Locating a crystal with a set formation energy among crystals that contain barium

The formation energy of 12 crystals that contain barium is calculated one candidate at a time, with RPBE in SIESTA, until one reaches -2.5762 eV/atom within 0.1000 eV/atom. The mean nearest-neighbour distance of each candidate, known from earlier calculations, is listed below.

| candidate | mean nearest-neighbour distance (Å) |
|---|---|
| BaPd2As2 (C2/m) | 2.7733 |
| BaPbCl2F2 (R-3m) | 2.8706 |
| Ba2LaNbO6 (C2/m) | 2.2179 |
| Ba2Hf2S3O3 (Fmmm) | 2.4568 |
| BaGa4Au3 (P4/mmm) | 2.8452 |
| Ba2Br2O (Cmmm) | 2.9882 |
| RbKBa6 (P-6m2) | 4.4022 |
| Ba4AlSn3 (Pmm2) | 3.3323 |
| BaGa4Cu3 (P4/mmm) | 2.7139 |
| BaSrHfTiO6 (F-43m) | 2.1953 |
| BaSrZr2O6 (Amm2) | 2.2549 |
| Ba3InCdSb4 (Cm) | 3.2144 |

Among crystals that contain barium, those with a larger mean nearest-neighbour distance have mostly had a higher formation energy in earlier results, and the search uses this. Starting with BaSrHfTiO6 gives a formation energy of -3.1882 eV/atom. The value falls short of the target, so the next candidate has a larger mean nearest-neighbour distance. Ba2Hf2S3O3, at 2.4568 Å, gives -2.5808 eV/atom. That is close enough to the target, and this crystal is the one looked for.